We want to find, among 8 crystals that contain magnesium, one with a maximum zone-centre phonon frequency without LO shift of 409.33 cm⁻¹, give or take 30.00 cm⁻¹. I calculate the maximum zone-centre phonon frequency without LO shift with PBEsol in VASP 6.6.1 for one candidate after the other.

Earlier calculations give the volume per atom for every candidate, as follows:

| candidate | structure | volume per atom (Å³) |
|---|---|---|
| La2MgTl | Heusler | 29.79 |
| MgTe | wurtzite | 33.41 |
| Mg2As2O7 | C2/m | 11.88 |
| Mg2AlAgSe4 | I-42m | 25.10 |
| MgZn5S6 | P3m1 | 19.75 |
| BaMgS2 | R-3m | 24.10 |
| BaNa2MgP2O8 | P-3m1 | 12.14 |
| MgHfB2O6 | R-3 | 9.73 |

What helps here is that, for crystals that contain magnesium, earlier results show a larger volume per atom mostly going with a lower maximum zone-centre phonon frequency without LO shift. I picked candidates on that basis.

1. Starting with BaNa2MgP2O8, the result was 1093.82 cm⁻¹.
2. The value is too high, so the next choice was Mg2AlAgSe4, whose volume per atom is larger at 25.10 Å³. It came out at 350.33 cm⁻¹.
3. A linear estimate from the last two results points to a volume per atom of about 24.07 Å³. I took BaMgS2, the nearest of those left with 24.10 Å³, and got 261.23 cm⁻¹.
4. The result for BaMgS2 did not follow the rule of thumb and moved away from the target. The volume per atom is clearly not the only thing that matters, so I kept going. Since the result is below the target, I moved to a smaller volume per atom and took MgZn5S6 (19.75 Å³), which gave 400.32 cm⁻¹.

That matches the target of 409.33 cm⁻¹ within the tolerance, so this is the crystal I was looking for. It took four runs to find it.